A search among crystals of space group R3m for a target mean nearest-neighbour distance

Among 15 crystals of space group R3m, one with a mean nearest-neighbour distance of 2.0753 Å within 0.0400 Å is sought. Candidates are calculated one after the other with rev-vdW-DF2 using VASP 6.6.1.

The mean atomic mass of each candidate is already known and is listed in the following table.

```
candidate,mean atomic mass (u)
Co2PCl,46
ZnGeO3,37
GeS,52
MoH3F3,22
Si6GeC7,23
SrGeS3,51
AlGaPN,35
Cd4SnSeS4,78
ZnSnTeSe,98
RuSnN2,62
AlAuIN,91
HfTiC,79
Si3Ge2Sn2C3,50
PtSi4SnC4,47
FeIBr,88
```

In selecting candidates, use is made of the observation, based on earlier results for crystals of space group R3m, that a higher mean atomic mass is mostly associated with a larger mean nearest-neighbour distance.

The search begins with SrGeS3, for which the calculation gives 2.6999 Å. This value is too high, so a crystal with a lower mean atomic mass is considered next: MoH3F3, whose mean atomic mass is 22 u. It gives 1.8083 Å. A linear estimate from the last two results puts the target near a mean atomic mass of 31 u. The closest remaining candidate is AlGaPN (35 u), which yields 2.0431 Å. This crystal is therefore the one that was sought, and the search ends after three runs.